# How biaxial strain in the (0001) plane controls the density of CoNi3 (R-3m)

Calculations in VASP with PBEsol are used here. They should find the biaxial strain in the (0001) plane at which CoNi3 (R-3m) reaches a density of 9.35 g/cm³, within 0.04 g/cm³. Only a limited set of settings is available. It consists of -1.5, 0, +1.5 and +3 %.

At 0 %, the first run gives 9.42 g/cm³. We know that stretching a crystal usually lowers its density. The current value is too high. This points to +3 % as the next setting. The result is 9.03 g/cm³. One side of the target is at 0 %, the other at +3 %. The run at +1.5 %, between them, gives 9.22 g/cm³. The search ends without a match. Settings 0 % and +1.5 % are neighbours, and 9.35 g/cm³ falls between their results. Both miss the tolerance. Of the two, 0 % comes closest at 9.42 g/cm³. Linear interpolation puts the target near +0.5 %.